### Finding a crystal with a chosen Debye temperature among crystals with the Heusler structure

Which of these 10 crystals with the Heusler structure has a Debye temperature of 498.5 K, within 8.0 K? We calculate the Debye temperature with LDA in VASP, one candidate at a time. The table below lists the volume per atom of each candidate, taken from earlier calculations.

```
candidate  volume per atom (Å³)
HfInCu2                   15.24
LiIr2Si                   11.82
MnCo2Ge                   11.02
TiAlNi2                   12.03
AlOs2Mo                   14.03
ScInCu2                   15.25
TiNbRu2                   14.54
Ti2MnCr                   12.60
LiIn2Ir                   16.36
LiCo2Si                    9.62
```

We can use what is known about crystals with the Heusler structure. In earlier results, those with a larger volume per atom mostly had a lower Debye temperature, and we choose the next candidate accordingly. For ScInCu2, our first candidate, the calculation gives 354.5 K. Too low. We therefore choose Ti2MnCr, with a smaller volume per atom of 12.60 Å³, and obtain 340.2 K. With Ti2MnCr, the result moved away from the target although the volume per atom pointed the other way. We take this into account and go on. We fell short, so next comes LiCo2Si, whose volume per atom of 9.62 Å³ is smaller. Its result is 692.4 K. A linear estimate from the last two results points to a volume per atom near 11.26 Å³. The closest remaining candidate is MnCo2Ge (11.02 Å³), which gives 503.6 K. This result agrees with 498.5 K within the tolerance, and the search ends with this crystal after four runs.